# Finding the pressure that gives Ba2SrO3 (Cmcm) a chosen mean nearest-neighbour distance

Let me now determine at which pressure the mean nearest-neighbour distance of Ba2SrO3 (Cmcm) equals 2.597 Å to within 0.003 Å. I calculate it with HSE06, running the unnamed code. I can only run the calculation at 0, 1.5, 3, 4.5 and 6 GPa, so I will restrict the search to these settings.

My first calculation is at 6 GPa. It gives 2.571 Å. I have a value that is too low. Because pressure usually brings the atoms closer together, the next setting to try is 4.5 GPa, and it yields 2.584 Å. A linear estimate based on the last two runs points to about 3.0 GPa. At 3 GPa, the nearest available setting, the result is 2.597 Å. That is within the tolerance, so I stop here.

All the runs I went through are set out below in the order in which they were done.

```
pressure (GPa),mean nearest-neighbour distance (Å)
6,2.571
4.5,2.584
3,2.597
```